**Adjusting the biaxial strain in the (001) plane to set the band gap of Rb2HgF4 (I4/mmm)**

This search aims to find the biaxial strain in the (001) plane at which Rb2HgF4 (I4/mmm) attains a band gap of 3.55 eV, to within 0.01 eV, using HSE06@PBE calculations in GPAW. All structures had previously been relaxed with PBEsol, a different method from the one used for the properties. Only the settings -2.25, -1.5, -0.75 and 0 % were available for the calculations, and any answer must be drawn from them.

We begin at 0 %, which yields 3.72 eV.

With the first run at a limit of the range and its value too high, the search could move in one direction only. It turned next to -1.5 %, and the result was 3.55 eV. The result falls within the tolerance, which ends the search after two runs.